At what biaxial strain in the (0001) plane does MoTe2 (P6_3/mmc) reach an in-plane stress of -1.813 GPa, to within 0.300 GPa? To find out, we run LDA calculations in CP2K 2026.2 at several settings. Only the following settings are available for runs: -2, -1, +1 and +2 %.

The first run, at +1 %, gives 1.602 GPa. The result so far is too high. Since more stretching needs more tensile stress, the next run moves to -1 %, which gives -1.716 GPa. Since the value is within the tolerance, the workflow stops at this point.